### The volume per atom of crystals that contain manganese and the search for a wanted value

Among 10 crystals that contain manganese, we look for one whose volume per atom comes to 12.042 Å³ within 0.300 Å³, calculating the volume per atom with PBE in the unnamed plane-wave code for one candidate after another.

Each candidate's mean atomic mass is known beforehand, as the following table shows.

| candidate | mean atomic mass (u) |
|---|---|
| Mn2B2S (P4/mmm) | 33 |
| MnAs (rock salt) | 65 |
| MnFe2N2 (P-3m1) | 39 |
| MnPt2 (CdI2 type) | 148 |
| Mn3Ag (Cu3Au type) | 68 |
| Mn2RuSe4 (R-3m) | 75 |
| MnSi4 (Im-3m) | 33 |
| MnNi2 (P6/mmm) | 57 |
| Mn3O (Cu3Au type) | 45 |
| MnO (NiAs type) | 35 |

The candidates are chosen with a rule drawn from earlier results for crystals that contain manganese, in which those with a higher mean atomic mass have mostly shown a larger volume per atom.

A first calculation, for Mn3Ag, gives 15.306 Å³. As the last result is too high, we move to Mn2B2S, whose mean atomic mass is lower at 33 u, and obtain 11.768 Å³. With this value inside the tolerance, the crystal in question has been found.